At which biaxial strain in the (100) plane does the density of Ge (P4_32_12) come to 5.625 g/cm³, within 0.030 g/cm³? Calculations with PET-OMat-S in UPET 0.3.1 answer the question. Runs exist only at the following settings: -1.5, 0, +1.5 and +3 %.

Starting at 0 %, the calculation gives 5.573 g/cm³.

The value so far is too low. Since stretching a crystal usually lowers its density, the search moves to −1.5 %, which gives 5.709 g/cm³.

No setting meets the target. The results at −1.5 % and 0 %, two neighbouring settings, bracket 5.625 g/cm³, but neither lies within the tolerance. The closest is 0 %, with 5.573 g/cm³, and a straight line between the two results reaches the target at about −0.6 %.